We sought the pressure at which the lattice parameter c of AlGaBN3 (P3m1) reaches 7.2398 Å, within 0.0040 Å, using r2SCAN calculations in the unnamed code. No setting other than 0, 3, 6, 9 and 12 GPa is accessible to the calculations.

The initial run at 0 GPa resulted in 7.2876 Å.

So far the result is too high. It is known that pressure usually shortens the lattice parameters. The search therefore moves to 6 GPa. There the value is 7.2417 Å. The run at 6 GPa gave 7.2417 Å, which meets the target of 7.2398 Å. The search took two runs.